The aim is to find the pressure that brings the linear thermal expansion coefficient at 300 K of TiAlCu2 (Heusler) to 9.02 ×10⁻⁶/K, with a tolerance of 0.20 ×10⁻⁶/K. Runs were done with PBEsol in VASP 6.6.1. The available settings are limited to 0, 4, 8 and 16 GPa.

At 16 GPa, a value of 7.47 ×10⁻⁶/K is obtained. A result that is too low at the edge of the range leaves only one direction open. Accordingly, 8 GPa was chosen next, giving 9.01 ×10⁻⁶/K. This falls within the tolerance, so the search is complete after two runs.